In this exercise we look for the pressure at which Sn3N4 (Fd-3m) has a mean nearest-neighbour distance of 2.108 Å, within 0.002 Å. The calculations are done with PBE in VASP 6.6.1. Runs are available only at 0, 3, 6, 9 and 12 GPa, and no intermediate settings may be used.

A first calculation at 0 GPa yields 2.147 Å. So far the value is too high. Since pressure usually brings the atoms closer together, the next setting should lie on the side that corrects this, and we therefore try 3 GPa, which gives 2.133 Å.

The straight line through the two latest runs meets the target at about 8.4 GPa. Taking the nearest available setting, 9 GPa, we find 2.109 Å. This falls within the tolerance, and with it the search ends after three runs in all.